The in-plane stress of Ge3Sn (P-3m1) is to reach 2.0 GPa within 0.2 GPa. The biaxial strain in the (0001) plane needed is found by calculations with PBEsol in VASP 6.6.1. Of all settings, only -1.6, -0.8, +0.8 and +1.6 % can be used for runs.

Run 1 at +0.8 %: 1.1 GPa. Current value: too low. Because more stretching needs more tensile stress, the search moves to +1.6 % and obtains 2.0 GPa. That matches 2.0 GPa within tolerance, and the search stops here, after two runs.